At what pressure does the melting point of LiF (rock salt) reach 1759 K, to within 40 K? This is answered with a series of r2SCAN calculations in Quantum ESPRESSO. Melting was simulated with a machine-learned potential, and the result corrected to r2SCAN. The workflow supports runs at the following settings only: 0, 2.5, 5, 7.5 and 10 GPa.

The first run, at 0 GPa, gives 1187 K. With the first run at the limit of the range giving too low a value, the remaining settings all lie on one side of it. Of these, 2.5 GPa is taken next. The result is 1425 K. A linear estimate from the last two results puts the target at roughly 6.0 GPa, so the next run is at 5 GPa. It gives 1581 K. Drawing a straight line through the two most recent points suggests about 7.9 GPa. The closest setting that can be used is 7.5 GPa, yielding 1737 K. The result is close enough to 1759 K, and the search stops here after four runs.